**How the strain along [001] under uniaxial stress controls the density of LiPdPt6 (P4/mmm)**

For LiPdPt6 (P4/mmm), where does the density hit 18.49 g/cm³, to within 0.01 g/cm³, as we vary the strain along [001] under uniaxial stress? We find out with PBEsol in VASP 6.6.1. Now, runs can be done at -3, -2, -1 and 0 %, but not at any other setting.

Beginning at -1 %, the result is 18.54 g/cm³. The value so far is too high, and since stretching a crystal usually lowers its density, the next setting to try is 0 %, which gives 18.49 g/cm³. That is within the tolerance of the target, so the search stops here.